A crystal with the wanted bulk modulus among elemental crystals

Goal: find a crystal among 11 elemental crystals with a bulk modulus of 49.8 GPa ± 4.0 GPa. Each candidate gets its own PBE run in GPAW.

For each candidate, the volume per atom from earlier calculations is as follows.

| candidate | volume per atom (Å³) |
|---|---|
| Hf (P6/mmm) | 22.36 |
| Ti (hcp) | 17.34 |
| Cs (bcc) | 116.57 |
| Te (Pm-3m) | 32.51 |
| Ga (Cmce) | 20.54 |
| Al (P6_3/mmc) | 16.58 |
| Ag (P6_3/mmc) | 17.80 |
| S (Cmmm) | 17.13 |
| Ir (fcc) | 14.44 |
| Te (Pmma) | 32.59 |
| Au (hcp) | 18.22 |

The choice leans on earlier results for elemental crystals, where a larger volume per atom has mostly meant a lower bulk modulus.

Candidate 1 is Cs, with a bulk modulus of 2.0 GPa.

Too low. Going to a smaller volume per atom, I picked Te (Pmma) (32.59 Å³), which gives 32.2 GPa.

The result is below the target, so the next candidate should have a smaller volume per atom. Hf has 22.36 Å³ and comes out at 109.3 GPa.

A linear estimate from the two most recent results suggests a volume per atom of approximately 30.25 Å³. The nearest remaining candidate is Te (Pm-3m), with 32.51 Å³, which yields 51.0 GPa.

So this crystal is the one, and no further candidates need checking.